The goal is a crystal with a volume per atom of 9.852 Å³, within 0.900 Å³, from among 12 crystals of two elements. Each candidate is computed separately using PBE in GPAW. The table gives the known mean atomic mass for every candidate.

| candidate | mean atomic mass (u) |
|---|---|
| GeSn2 (P-3m1) | 103.3 |
| Ba2N (R-3m) | 96.2 |
| RuAs2 (Pnnm) | 83.6 |
| LiMg2 (P6_3/mmc) | 18.5 |
| MoO2 (rutile) | 42.6 |
| Fe3Sn (Fm-3m) | 71.6 |
| CdP2 (Pa-3) | 58.1 |
| Mo3Si (Fm-3m) | 79.0 |
| Ga3Ni2 (P-3m1) | 65.3 |
| VB2 (P6/mmm) | 24.2 |
| FeCu2 (fluorite) | 61.0 |
| Ni4N (Pm-3m) | 49.8 |

In earlier results for crystals of two elements, the mean atomic mass and the volume per atom mostly rise together: a higher mean atomic mass comes with a larger volume per atom. The search uses this. The search starts with FeCu2, which gives 14.673 Å³. Since the value is too high, the search moves to a lower mean atomic mass. Ni4N, with 49.8 u, gives 10.361 Å³. This is the crystal sought. The search ends after two runs.